Finding the thickness of a hydrogen-capped film with (110) faces at which SiGe (zinc blende) reaches a set minimum direct gap

For SiGe (zinc blende), find the thickness of a hydrogen-capped film with (110) faces at which the minimum direct gap comes to 1.72 eV within 0.08 eV. Each run is a calculation with HSE06@PBE in GPAW 26.7.0. All structures come from an earlier relaxation with r2SCAN, a different method. Only the following settings are available: 4, 9.9, 15.9 and 21.8 Å.

Starting at 4 Å, the result is 2.93 eV. Result of the first run: too high, at an extreme setting. That leaves the settings on one side only. Next: 15.9 Å, which gives 1.52 eV. Since the target falls between the values at 4 Å and 15.9 Å, 9.9 Å is tried, giving 1.74 eV. Here the result meets the target of 1.72 eV within the tolerance, and the search is finished.

All runs described above are listed below in the order in which they were made.

```
thickness (Å)	minimum direct gap (eV)
4	2.93
15.9	1.52
9.9	1.74
```